The question is at which biaxial strain in the (001) plane the band gap of ZrHfGe2O8 (I-4) reaches 5.542 eV, within 0.020 eV. Calculations with HSE06@PBE in GPAW answer it. Geometries come from a separate, earlier relaxation with PBE. Calculations are available only at -0.8, 0, +0.8 and +1.6 %, so the answer must be chosen from these settings.

The search begins at −0.8 % with a value of 5.876 eV. The opening run, at the outermost setting, returned a value that is too high. The remaining candidates all lie on one side of it, so 0 % follows, with a result of 5.790 eV. A straight line through the last two runs reaches the target near +2.31 %. The nearest available setting, +1.6 %, gives 5.549 eV. The target of 5.542 eV is thereby reached within the tolerance, after three runs in total.